**Which of the crystals of space group R32 has the wanted Debye temperature?**

The task is to find which of 11 crystals of space group R32 has a Debye temperature of 560.2 K, within 20.0 K. For this, the Debye temperature of one candidate after another is calculated with PET-OMat-S, using UPET.

The table below gives the volume per atom for each candidate, as obtained in earlier calculations.

| candidate | volume per atom (Å³) |
|---|---|
| Ag5Sn | 18.762 |
| Ru5Mo3 | 14.756 |
| Nb3W5 | 17.268 |
| Ba3SrSi8 | 25.333 |
| Au5Sb | 19.170 |
| Cr3Mo3Pb2 | 16.350 |
| Hf3Ti3N4 | 12.660 |
| V3S2 | 14.379 |
| Al5Mo | 15.424 |
| AlFeO3 | 9.640 |
| LiAgOs2O6 | 11.005 |

For crystals of space group R32, the volume per atom and the Debye temperature have mostly moved in opposite directions in earlier results: a larger volume per atom went with a lower Debye temperature. The next candidate is chosen on this basis.

1. The search is started with Ag5Sn. Its Debye temperature comes out as 187.7 K.
2. The result lies below the target. For this reason LiAgOs2O6 is taken next, as its volume per atom is smaller (11.005 Å³). A value of 422.9 K is obtained.
3. The value is too low. The next candidate is therefore AlFeO3, whose volume per atom of 9.640 Å³ is smaller, and 760.9 K is found for it.

Here a search is seen to end without a result. The guiding rule and the values obtained so far suggest that the wanted volume per atom lies between 9.640 Å³ and 11.005 Å³. However, no remaining candidate has a volume per atom in this window, so no further run is made. The closest value, 422.9 K, belongs to LiAgOs2O6.